Search over the biaxial strain in the (100) plane for MgZnH4O4 (P2/m), target minimum direct gap 5.00 eV, tolerance 0.02 eV. Method HSE06@PBE, program GPAW. The crystal structures were relaxed beforehand with PBE+D3(BJ). The calculations can be done at -2.4, -1.2, 0, +1.2 and +2.4 % and at no other settings.

First run at 0 %: 5.19 eV.

Result too high, direction unknown from one point. Run at -2.4 % gives 5.37 eV.

Straight-line estimate: +2.5 %. Next run at the nearest available setting, +2.4 %. Result 5.00 eV.

That meets the target 5.00 eV within tolerance. Search stopped after three runs.